This search runs through 15 crystals with the zinc-blende structure one by one. It stops at a Debye temperature of 148 K, within 20 K. All calculations use rev-vdW-DF2 in CP2K. The table below gives the known mean atomic mass of each candidate.

| candidate | mean atomic mass (u) |
|---|---|
| SnC | 65.4 |
| AlSb | 74.4 |
| AgCl | 71.7 |
| ZnTe | 96.5 |
| GaN | 41.9 |
| InSb | 118.3 |
| BSb | 66.3 |
| SiSn | 73.4 |
| GeSn | 95.7 |
| SiGe | 50.4 |
| BAs | 42.9 |
| BN | 12.4 |
| CdTe | 120.0 |
| CuCl | 49.5 |
| AlAs | 51.0 |

Among crystals with the zinc-blende structure, a higher mean atomic mass mostly goes with a lower Debye temperature. Earlier results show this. The choice of candidate follows it.

Candidate one is AlAs. Result: 386 K. Too high. BSb, with a higher mean atomic mass of 66.3 u, comes next. It yields 466 K. BSb breaks the rule of thumb. Its result lies further from the target. So the mean atomic mass is not all that counts. With the value too high, the next choice is ZnTe, whose mean atomic mass of 96.5 u is higher. The calculation gives 211 K. The result is too high. Next is InSb, with a higher mean atomic mass (118.3 u). It gives 180 K. That is too high. The next candidate has a higher mean atomic mass: CdTe, at 120.0 u. It gives 150 K. This crystal fits the requirement. No further candidates are needed.